Defect formation energy across point defects in crystals that contain antimony

This entry looks for a defect formation energy of 1.1 eV, to within 0.1 eV, among 13 point defects in crystals that contain antimony, calculating one candidate at a time with PET-OMat-S+D3(BJ) in UPET.

Previous calculations give these maximum shifts of a host atom for the candidates.

```
candidate,crystal structure,defect,max. shift of a host atom (Å)
Li3Sb,P6_3/mmc,"Li vacancy (11-fold site), +2.4% biaxial strain in the (0001) plane, cell of 23 atoms",0.2
SnBi2Sb2Te7,P-3m1,"Sn-on-Bi antisite, cell of 36 atoms",0.1
In5Sb3As2,R3m,"As vacancy (site 1 of 2), cell of 29 atoms",1.0
Al5GaSb4P2,Cm,"Ga interstitial, cell of 37 atoms",0.1
Sb4Te3Se2S,–,"Se vacancy (3-fold site), sheet, cell of 19 atoms",0.2
Al3In2SbAs4,R3m,"Sb interstitial, cell of 31 atoms",1.6
In5SbAsP3,R3m,"In interstitial, cell of 31 atoms",0.2
NbSbI4Cl4,Imm2,"Nb-on-I antisite (1-fold site), cell of 30 atoms",1.9
AlGa3Sb4,Pmm2,"Ga vacancy (site 1 of 2), cell of 31 atoms",0.4
GaInSbAs,Pmm2,"Sb-on-In antisite, cell of 32 atoms",0.1
Bi2Sb2Te5S,C2/m,"S-on-Sb antisite, cell of 30 atoms",0.5
Ga4SbAs3,Amm2,"As vacancy (site 1 of 2), cell of 31 atoms",1.0
In5SbAs2P2,R3m,"P-on-As antisite (site 2 of 2), cell of 30 atoms",0.1
```

For point defects in crystals that contain antimony, past results show a larger maximum shift of a host atom usually together with a higher defect formation energy. Candidates are picked accordingly.

Starting with the Sn-on-Bi antisite in SnBi2Sb2Te7, the result is -0.2 eV. The result lies below the target, so the search moves to a larger maximum shift of a host atom. The As vacancy in In5Sb3As2, at 1.0 Å, gives 1.9 eV. The two most recent results, joined by a straight line, point to a maximum shift of a host atom of roughly 0.7 Å. The S-on-Sb antisite in Bi2Sb2Te5S, with 0.5 Å, is the nearest remaining candidate, and its calculation gave 1.1 eV. That matches the target within tolerance, and the search ends with this crystal.